To find the biaxial strain in the (10-10) plane at which Li2WGeO6 (R-3) had a band gap of 2.47 eV, within 0.02 eV, a series of optB86b-vdW calculations was run in VASP. Relaxation of the crystal structures had been carried out beforehand with PBE. Runs could be performed only at 0, +1.2, +2.4 and +3.6 %.

At 0 %, the first run gave 2.58 eV. Since the first run was at the limit of the range and gave too high a value, every remaining candidate lay on one side of it. The following run used +2.4 % and returned 2.35 eV.

Drawing a straight line through the last two results placed the target near +1.1 %. The closest setting available was +1.2 %, and it gave 2.47 eV. That value was close enough to 2.47 eV, and no further runs were made. In total the search took three runs.